At which biaxial strain in the (110) plane does the in-plane stress of Sr2TiNbO6 (P4/mmm) reach 4.88 GPa, within 0.60 GPa? Calculations with PET-OMat-S in UPET answer this. The choice is limited to -1.6, -0.8, +0.8 and +1.6 %, since runs are possible only there.

The search starts at +0.8 %, which gives 2.69 GPa.
So far the result is too low, and more stretching needs more tensile stress. The search therefore continues with +1.6 %, giving 5.24 GPa.
That is close enough to 4.88 GPa. The search needed two runs in all.
Between the runs, exactly 4.88 GPa corresponds to about +1.487 %.